Here the question is which of 9 films with (110) faces reaches an ionisation energy of 7.0 eV, within 0.1 eV. We answer it by calculating one candidate after another with LDA in GPAW. The following table reports the band gap of each candidate as known from earlier calculations.

```
candidate    crystal structure             film  band gap (eV)
Si2N2O(110)             Cmc2_1           18.7 Å            3.8
RbBr(110)            CsCl type           11.2 Å            3.7
SiGe(110)          zinc blende  5.9 Å, H-capped            1.4
BaS(110)             rock salt           13.3 Å            1.6
CdSe(110)            rock salt            4.0 Å            0.7
CaF2(110)             fluorite           20.7 Å            5.9
SiO2(110)                  I-4           18.5 Å            3.8
ZrSnS4(110)               Imma            5.1 Å            0.9
Si(110)                diamond  9.6 Å, H-capped            0.9
```

Earlier results for films with (110) faces show that those with a larger band gap mostly have a higher ionisation energy, and this guides the choice of the next candidate.

1. We begin with BaS(110) and obtain 4.0 eV.
2. To raise the result, the next candidate is CaF2(110), whose band gap of 5.9 eV is larger. It gives 7.0 eV.

The search therefore ends with this crystal, after two runs.